Goal: a volume per atom of 20.80 Å³ for NaCl (rock salt), within 0.20 Å³, set by share of Cl replaced by Br. All runs are PBEsol+D3(BJ) calculations in SIESTA. The answer must come from runs at 0, 25, 50, 75 and 100 %, since these are the only settings that can be computed.

A first calculation at 50 % yields 22.85 Å³.

The result exceeds the target. A second run at 75 %, to find the direction, gives 23.76 Å³.

Wrong direction. A run at 25 %, on the other side, gives 21.91 Å³.

Continuing in the same direction to 0 % gives 20.94 Å³.

The target is met within the tolerance, which ends the search.